Target: an electron affinity of 6.42 eV for SnF4 (I4/mmm), within 0.04 eV. I vary the number of layers and calculate with HSE06@PBE, using GPAW. The geometries come from an earlier r2SCAN+D3(BJ) relaxation. I have no settings other than 1, 2, 3 and 4 layers to work with.

The first run, at 1 layer, gives 5.95 eV. Since the first run sat at an extreme setting and gave too low a value, only one direction is left to search. The next run used 2 layers. It gave 6.44 eV. That meets the target of 6.42 eV, and I end the search.